**The density of Zn3TeSeS (P3m1) as a function of the biaxial strain in the (0001) plane**

To find out at which biaxial strain in the (0001) plane the density of Zn3TeSeS (P3m1) equals 5.317 g/cm³ to within 0.005 g/cm³, a series of PBEsol calculations was run in VASP. Only the settings -1.5, -1, -0.5 and 0 % were available for the runs.

A first run was made at 0 % and gave 5.206 g/cm³.

It is known that stretching a crystal usually lowers its density. As the current value was too low, this pointed towards -1 %, and that run returned 5.278 g/cm³.

A straight line through the last two runs reaches the target at about -1.54 %, so the next run was made at the nearest available setting, -1.5 %, which gives 5.314 g/cm³.

This value is sufficiently close to the target, and so no further runs were needed.